Which of 12 crystals that contain zinc has a shear modulus of 9.44 GPa, within 1.00 GPa? To answer this, we run PET-MAD-S 1.6 calculations in UPET 0.3.1, one candidate at a time. Earlier calculations give the mean nearest-neighbour distance of each candidate, as listed below.

| candidate | mean nearest-neighbour distance (Å) |
|---|---|
| Mg3ZnTe3Se (R3m) | 2.6603 |
| K6ZnTe4 (P6_3mc) | 3.1407 |
| NaLaZnCd3P4 (Pm) | 2.6399 |
| Zn3Cd4Te6Se (R3m) | 2.6888 |
| Zn4HgS5 (R3m) | 2.3493 |
| ZnCN2 (R-3m) | 1.4611 |
| Zn6Cd2SeS7 (Cm) | 2.3674 |
| Mg2Zn2HF7 (Cm) | 1.9045 |
| K4ZnAs2 (R-3m) | 2.9045 |
| Zn2Cu2SiSn3P8 (C2) | 2.3283 |
| Zn4SO7 (F-43m) | 1.7658 |
| MgZnCd4S6 (P3m1) | 2.4664 |

Earlier results show a trend for crystals that contain zinc. When their mean nearest-neighbour distance is larger, their shear modulus is mostly lower, so I let this guide the choice.

Our first calculation treats Zn6Cd2SeS7 and gives a shear modulus of 25.99 GPa.

To bring the result down, we look for a crystal with a larger mean nearest-neighbour distance. K6ZnTe4, at 3.1407 Å, gives 7.84 GPa.

The last two results suggest, by a straight line, a mean nearest-neighbour distance of about 3.0725 Å for the target. Among the candidates left, K4ZnAs2 (2.9045 Å) is nearest, and its result is 9.17 GPa.

This matches 9.44 GPa within the tolerance, so the search ends here after three runs.